For BN (wurtzite), the uniaxial strain along z is varied until the pressure is within 0.40 GPa of −4.42 GPa. The runs use PBE in the unnamed code. The available settings are limited to +0.6, +1.2, +1.8, +2.4 and +3 %.

The first run, at +2.4 %, gives −8.15 GPa. The last result is too low. Given that stretching a crystal lowers the pressure in it, the search moves to +1.8 %. This setting yields −6.27 GPa. A straight line through the last two runs reaches the target at about +1.21 %. The nearest available setting is +1.2 %, which gives −4.28 GPa. This meets the target within the tolerance. The search ends after three runs.